Si4SnC5 (P3m1): choosing the strain along [0001] under uniaxial stress to reach a target volume per atom

The question here is at which strain along [0001] under uniaxial stress the volume per atom of Si4SnC5 (P3m1) reaches 11.21 Å³, within 0.02 Å³. We answer it with PBEsol calculations in Quantum ESPRESSO. We can run the calculation at -2, -1, 0, +1 and +2 %, and at no other setting.

The search begins at 0 %, with a result of 11.40 Å³.

The result so far is too high, and stretching a crystal usually gives it more volume. On that basis the search continues with -1 %, which returns 11.31 Å³.

Drawing a straight line through the last two results, we expect the target at about -2.1 %. The nearest setting we can use is -2 %, and it gives 11.22 Å³.

With this result inside the tolerance, the search is complete. It took three runs in total.

Below, the same runs are set out in a single table, in the order in which they were carried out.

| strain (%) | volume per atom (Å³) |
|---|---|
| 0 | 11.40 |
| -1 | 11.31 |
| -2 | 11.22 |